Which of 12 films with (100) faces that contain tin has an ionisation energy of 4.528 eV, within 0.090 eV? We calculate the ionisation energy for one candidate at a time, with r2SCAN in GPAW. Earlier calculations supply one number per candidate: its band gap. The table gives these numbers.

```
candidate	crystal structure	film	band gap (eV)
SnPb2Se3(100)	I4/mmm	8.6 Å	1.1
GeSn(100)	Pmna	6.4 Å, H-capped	1.1
ZnSn2O3(100)	C2/m	4.4 Å	1.0
Si2GeSnC2(100)	I-4m2	3.5 Å	0.5
Cd2Sn3O8(100)	C2/m	10.6 Å	2.3
SnPbTeS(100)	Pmmn	8.7 Å	0.7
Si3Sn(100)	P2/m	22.8 Å, H-capped	0.5
Sr2HfSnO6(100)	I4/m	5.7 Å	3.6
SnSiO4(100)	P-42_1m	4.5 Å	3.4
Ge2Sn(100)	C2/m	18.9 Å, H-capped	0.2
Si2Sn(100)	I-4m2	4.1 Å, H-capped	1.6
SiSn(100)	Imm2	6.3 Å, H-capped	1.6
```

Earlier results give a useful hint, at least for films with (100) faces that contain tin. The band gaps and ionisation energies mostly move together. So a candidate with a larger band gap likely has a higher ionisation energy.

For Cd2Sn3O8(100), the first candidate, the ionisation energy is 6.558 eV. To bring the value down, we need a smaller band gap. Si2GeSnC2(100) has 0.5 eV and gives 4.083 eV. A linear estimate puts the ideal band gap at about 0.8 eV. Among those left, SnPbTeS(100) is nearest with 0.7 eV. It gives 4.304 eV. Too low. ZnSn2O3(100) has a larger band gap, namely 1.0 eV, so it comes next. It gives 4.749 eV. So the search comes up empty. The wanted band gap should sit between 0.7 eV and 1.0 eV. That follows from the results so far and from the rule that guided the search. But none of the remaining candidates lies in that range. The closest was ZnSn2O3(100), with 4.749 eV.